At which share of Pb replaced by Ge does the lattice parameter b of CdRh2Pb3 (Fmm2) come to 8.9467 Å, within 0.0200 Å? I answered this with PBE calculations in SIESTA 5.4.2. The available settings are 0, 33.3, 66.7 and 100 %. No runs are possible between or beyond these values.

I began with a run at 0 % and got 9.5907 Å. My first run used a setting at one end of the available range, and its value was already too high. That left only the settings on one side, so I ran 66.7 % next, which gave 8.9055 Å. Since the target falls between the runs at 0 % and 66.7 %, I chose 33.3 %, between the two. It gave 8.9484 Å. Since this lies within the tolerance, no further runs were needed. The search took three runs in total. Exactly 8.9467 Å would be reached at about 34.6 %, by interpolation between the runs.

The table below lists every run described above, in the order in which I made them.

\begin{tabular}{lr}
\hline
share replaced (\%) & b (Å) \\
\hline
0 & 9.5907 \\
66.7 & 8.9055 \\
33.3 & 8.9484 \\
\hline
\end{tabular}